We want to find the share of Ga replaced by In that brings the density of Al2Ga3Sb4As (Imm2) to 5.082 g/cm³, within 0.004 g/cm³. The density is calculated with r2SCAN, using the unnamed plane-wave code. The available settings are limited to 0, 33.3, 66.7, 83.3 and 100 %, and no runs are possible between or beyond them.

Starting at 100 %, the calculation gives 5.092 g/cm³. The starting setting sat at the edge of what is available, and the value it produced is too high. That leaves only settings on one side. Running 66.7 % next gives 5.051 g/cm³. The target lies between the results at 66.7 % and 100 %, so the next run is at 83.3 %, between them. It gives 5.074 g/cm³. The target of 5.082 g/cm³ falls between the results of neighbouring settings 83.3 % and 100 %. Neither of these is within the tolerance, and there is no setting in between, so the search stops here. The closer of the two is 83.3 %, with 5.074 g/cm³. On a straight line between the two results, 5.082 g/cm³ would be reached at about 91 %.